The aim is to identify, among 11 crystals that contain zirconium, a crystal whose maximum zone-centre phonon frequency without LO shift is 383.2 cm⁻¹ within 20.0 cm⁻¹. Candidates are calculated sequentially with PBE, using CP2K 2026.2. The table below lists the volume per atom of each candidate, taken from earlier calculations.

| candidate | structure | volume per atom (Å³) |
|---|---|---|
| ZrIr2 | cubic Laves | 17.008 |
| PbZrO3 | cubic perovskite | 14.819 |
| ZrSiC2 | R3m | 13.498 |
| ZrAlC2 | P4/mmm | 11.694 |
| ZrN | zinc blende | 15.321 |
| ZrTiPd2Sn2 | P-4m2 | 21.222 |
| ZrHfAsC | P4/mmm | 16.681 |
| ZrHfCN | P4/mmm | 12.379 |
| K2ZrWO6 | P4/mmm | 13.523 |
| Sr2ZrHfO6 | Fm-3m | 14.374 |
| ZrGeO4 | Cmmm | 11.629 |

For crystals that contain zirconium, earlier results indicate that the maximum zone-centre phonon frequency without LO shift is mostly lower where the volume per atom is larger. This trend is used to select the next candidate.

Starting with Sr2ZrHfO6, the calculated maximum zone-centre phonon frequency without LO shift is 828.3 cm⁻¹. With the value too high, the next choice is ZrTiPd2Sn2, whose volume per atom of 21.222 Å³ is larger. The calculation gives 213.0 cm⁻¹. Since the value falls short of the target, the search moves to a smaller volume per atom and takes ZrIr2 (17.008 Å³). Its result is 247.8 cm⁻¹. The result is too low. The next candidate therefore has a smaller volume per atom: ZrN, at 15.321 Å³, which gives 468.7 cm⁻¹. From the last two results, a linear estimate locates the target at a volume per atom of about 15.974 Å³. ZrHfAsC, at 16.681 Å³, is the closest candidate left and gives 372.1 cm⁻¹. This meets the target within the tolerance, and the crystal sought is thus identified.